Which of 10 crystals of space group R3m has a volume per atom of 28.118 Å³, within 1.000 Å³? The candidates were calculated one at a time with PET-OMat-S in UPET to answer this. Each candidate's mean atomic mass, available before the search, appears in the table below.

| candidate | mean atomic mass (u) |
|---|---|
| NbSiCN | 36.8 |
| CsYBr2Cl2 | 75.4 |
| NaInPI | 73.9 |
| Pb4TeSe2S | 143.3 |
| ScNbCS | 45.5 |
| Cd2AgAuAs2 | 113.3 |
| MgCdTe2 | 98.0 |
| MnCu4Sn | 71.3 |
| Hf2NbMoC4 | 74.2 |
| Si7GeC8 | 22.8 |

The choice of candidates was guided by a trend seen earlier for crystals of space group R3m: where the mean atomic mass is higher, the volume per atom is mostly larger as well.

The first candidate is MgCdTe2, whose volume per atom comes out as 35.429 Å³.

The value is too high, which points to a crystal with a lower mean atomic mass, and MnCu4Sn, whose mean atomic mass is 71.3 u, yields 14.258 Å³.

A linear estimate based on the last two results suggests a mean atomic mass of about 88.8 u. The nearest remaining candidate is CsYBr2Cl2, at 75.4 u, with a result of 35.244 Å³.

Since the result lies above the target, the next candidate has a lower mean atomic mass. It is NaInPI, at 73.9 u, and it gives 28.551 Å³.

This is the crystal that was sought, and the search ends here.